A search of crystals that contain cadmium for a chosen density

The aim is to identify, among 13 crystals that contain cadmium, a crystal with a density of 6.24 g/cm³ within 0.10 g/cm³, calculating the density of one candidate after another with SevenNet-0+D3(BJ) in SevenNet.

The following table lists the candidates with the mean atomic mass of each, taken as known.

```
candidate    structure  mean atomic mass (u)
ZnCd2Te3         I-4m2                   112
ZnBe2Cd3Se6         P1                    75
Cs2CdTe2O6        R-3m                    66
MgCdHg2Te4          Pc                   131
MnCdSe2            R3m                    81
ZnCd2Te3          Imm2                   112
Be4CdSe5         I-4m2                    54
ZnCdO2            P3m1                    52
CdSe          wurtzite                    96
ZnCd2O3         Cmc2_1                    56
Cd2SeS             R3m                    84
NaCdCO3F         P-6m2                    31
ZnCdP2S6            C2                    43
```

Within crystals that contain cadmium, previous results suggest that a higher mean atomic mass usually comes with a higher density, so the mean atomic mass serves as a guide.

The crystal ZnCd2Te3 (Imm2) comes first, and its density turns out to be 5.76 g/cm³. Since the result lies below the target, the next candidate should have a higher mean atomic mass. The crystal MgCdHg2Te4, with 131 u, gives 6.30 g/cm³. The result lies within the allowed deviation from the target, and this crystal ends the search.